The aim here is to find the biaxial strain in the (11-20) plane at which InSb (wurtzite) has a density of 5.474 g/cm³, within 0.010 g/cm³, using rSCAN calculations in VASP. The workflow supports runs at the following settings only: 0, +1.2, +2.4 and +3.6 %.

The first run, at 0 %, gives 5.567 g/cm³.

Because stretching a crystal usually lowers its density and the current value is too high, the workflow selects +1.2 % as the next setting. It returns 5.477 g/cm³. This lies within the tolerance, so the search ends.